# Selecting from crystals that contain strontium by their Debye temperatures

The aim of this search is to find which of 14 crystals that contain strontium has a Debye temperature of 214 K, within 6 K. The Debye temperature is calculated with r2SCAN in GPAW for one candidate at a time.

The known values of the mean atomic mass for the candidates are collected in the following table.

| candidate | structure | mean atomic mass (u) |
|---|---|---|
| SrSe | rock salt | 83.3 |
| SrLi2GeS4 | I-42m | 37.8 |
| SrGaGeH | P3m1 | 57.7 |
| SrPb2 | CdI2 type | 167.3 |
| SrGa2 | P6/mmm | 75.7 |
| NaSrLiGeS4 | I-4 | 39.8 |
| BaSr3S4 | Pm-3m | 66.1 |
| SrS | rock salt | 59.8 |
| SrPd2 | cubic Laves | 100.2 |
| SrTe | rock salt | 107.6 |
| SrSi2 | P4_132 | 47.9 |
| Sr2CaAsBr3 | P4/mmm | 75.7 |
| SrB6 | Pm-3m | 21.8 |
| SrCl2 | fluorite | 52.8 |

For crystals that contain strontium, it is known from earlier results that the mean atomic mass and the Debye temperature mostly move in opposite directions: those with a higher mean atomic mass tend to have a lower Debye temperature. This served as a guide in choosing.

As a starting point, BaSr3S4 is calculated, giving a Debye temperature of 314 K. With the result too high, SrSe is chosen next for its higher mean atomic mass of 83.3 u. It gives 272 K. The last two results define a straight line that reaches the target at a mean atomic mass of about 107.1 u. Of the candidates not yet calculated, SrTe (107.6 u) is closest, and its result is 214 K. This value meets the target within the tolerance, so this crystal is the one being looked for.